The question was at which biaxial strain in the (0001) plane the in-plane stress of Pb2Bi2Se5 (P-3m1) reaches -0.73 GPa, within 0.20 GPa. I answered it with rev-vdW-DF2 calculations in Quantum ESPRESSO. Only -2, -1, +1 and +2 % are available as settings for these runs.

I started at +1 %, which gave 0.74 GPa.

With the current value too high, and given that more stretching needs more tensile stress, the sensible next step was -2 %. It produced -1.60 GPa.

Drawing a straight line through the last two results puts the target near -0.9 %, so I went to the closest setting, -1 %, and got -0.78 GPa.

Since that falls inside the tolerance, no further runs were needed. In total it took three runs.